At which thickness of a film with (110) faces does the electron affinity of SrCaPCl (P4/mmm) reach 2.299 eV, within 0.020 eV? HSE06 calculations in VASP answer this. The crystal structures were relaxed beforehand with r2SCAN. The answer is limited to the computed settings, which are 6.1, 9.1, 12.1 and 15.2 Å.

First run: 6.1 Å, giving 1.991 eV. Because the first run, at the end of the range, gave too low a value, all remaining candidates lie on one side. The next is 12.1 Å, with a result of 2.264 eV.

Since the last step fell short in the right direction, the search moves on to 15.2 Å. The result is 2.311 eV. This is within the tolerance of the target, and the search ends after three runs.

The runs described above appear in the following table in order of execution.

```
thickness (Å)  electron affinity (eV)
6.1                             1.991
12.1                            2.264
15.2                            2.311
```